There are 13 crystals that contain tantalum to choose from. We want one whose density is 11.251 g/cm³, to within 0.200 g/cm³. The density is calculated for each candidate in turn, with UPET at the PET-OMat-S level.

We list the mean atomic mass of each candidate, which is already known.

```json
[
  {"candidate": "TaCo4W", "structure": "P-6m2", "mean atomic mass (u)": 100.09},
  {"candidate": "TaWO5", "structure": "Pmma", "mean atomic mass (u)": 63.54},
  {"candidate": "TaNbCN", "structure": "Pmma", "mean atomic mass (u)": 74.97},
  {"candidate": "Ti2Ta2NbC5", "structure": "R3m", "mean atomic mass (u)": 61.06},
  {"candidate": "Ta2WC3", "structure": "P-3m1", "mean atomic mass (u)": 96.96},
  {"candidate": "Ta2CrWN4", "structure": "Pmm2", "mean atomic mass (u)": 81.72},
  {"candidate": "Ta3Nb3Sb2", "structure": "R-3", "mean atomic mass (u)": 133.14},
  {"candidate": "TaNi", "structure": "P4/nmm", "mean atomic mass (u)": 119.82},
  {"candidate": "Ta2Cu", "structure": "P4/mmm", "mean atomic mass (u)": 141.82},
  {"candidate": "TaNbVC3", "structure": "Imm2", "mean atomic mass (u)": 60.14},
  {"candidate": "Ta2AlCo8Ir", "structure": "Cm", "mean atomic mass (u)": 87.71},
  {"candidate": "TaNbMoP3", "structure": "Amm2", "mean atomic mass (u)": 77.12},
  {"candidate": "Ta6Si2B", "structure": "P-62m", "mean atomic mass (u)": 128.08}
]
```

Earlier results for crystals that contain tantalum show a trend. Those with a higher mean atomic mass mostly have a higher density. We use this to guide the choice.

First up is Ta3Nb3Sb2, with a density of 11.773 g/cm³.

The result is above the target. The next candidate should have a lower mean atomic mass. We take Ta6Si2B, whose mean atomic mass is 128.08 u, and get 13.701 g/cm³.

The rule of thumb fails for Ta6Si2B. Its result moved away from the target, so the mean atomic mass is not the whole story. Since the value is too high, we look for a lower mean atomic mass. Ta2WC3 has 96.96 u. It gives 14.670 g/cm³.

Against expectation, Ta2WC3 lands further from the target. Other factors besides the mean atomic mass play a role. Since the value is too high, we look for a lower mean atomic mass. TaNbVC3 has 60.14 u. It gives 9.371 g/cm³.

A linear estimate from the last two points suggests a mean atomic mass near 73.20 u. The closest remaining crystal is TaNbCN, at 74.97 u. The result is 11.279 g/cm³.

This crystal matches the target within the tolerance. The search is done.